This search asks which biaxial strain in the (0001) plane gives Li8GeO6 (R-3) a band gap of 4.07 eV, to within 0.01 eV. Each step is a PBEsol calculation in VASP 6.6.1. Only the settings -0.8, 0, +0.8 and +1.6 % are available for calculation.

A first calculation at 0 % yields 4.24 eV.

This exceeds the target. A second setting, +1.6 %, tells us more: it gives 4.07 eV. The run at +1.6 %, with 4.07 eV, meets the target of 4.07 eV. The search takes two runs.